At which pressure does the volume per atom of GaInAs2 (P-4m2) reach 23.769 Å³, within 0.080 Å³? To answer this I ran calculations with PBEsol in GPAW. As it stands, we can compute results at 0, 1.5, 3, 4.5 and 6 GPa and at no other settings.

The calculation at 0 GPa, the first of the series, gave 25.480 Å³. It is known that pressure lowers the volume per atom. As the value was too high, the next run used 1.5 GPa, and the result was 24.910 Å³. The last two runs, joined by a straight line, suggest about 4.5 GPa. At 4.5 GPa, the nearest setting available, the result was 23.929 Å³. The last step went the right way but not far enough, so I went further, to 6 GPa. It gave 23.520 Å³. I was not able to find a setting that reaches the target. The results for 4.5 GPa and 6 GPa, which are adjacent among the available settings, bracket 23.769 Å³ without either being within the tolerance. The closest result is that of 4.5 GPa, 23.929 Å³. On a straight line between the two, the target would be reached at about 5.1 GPa.